This search looks for the share of Br replaced by Cl that brings the lattice parameter c of K2PdBr4 (P4/mmm) to 4.32 Å. A deviation of up to 0.01 Å is accepted. All runs use PET-MAD-S 1.6 in UPET. Calculations could be carried out at 0, 25, 75 and 100 % and at no other settings.

At 75 %, the calculation yields 4.13 Å.

The value is too low. A single run cannot show the trend, so we also run at 0 %. That gives 4.32 Å. This is close enough to the target value of 4.32 Å. The search therefore ends.